We searched for the pressure that brought the bulk modulus of Cu (fcc) to 175 GPa, to within 2 GPa, using PBEsol calculations in VASP. Only a fixed set of settings was available for the simulations: 0, 1.5, 3, 4.5 and 6 GPa.

A first calculation at 0 GPa yielded 165 GPa.

An extreme setting opened the search and produced a value below the target. The next step therefore went the only way left, to 1.5 GPa, where the result was 172 GPa.

That step went the right way but not far enough, so the next run was at 3 GPa, further on. It gave 180 GPa.

The target of 175 GPa lay between the results for 1.5 GPa and 3 GPa, two neighbouring settings, but neither came within the tolerance. The closer of the two was 1.5 GPa, at 172 GPa. A straight line between the two results reached the target at about 2.1 GPa.

For reference, the runs appear below in the sequence in which they were performed.

| pressure (GPa) | bulk modulus (GPa) |
|---|---|
| 0 | 165 |
| 1.5 | 172 |
| 3 | 180 |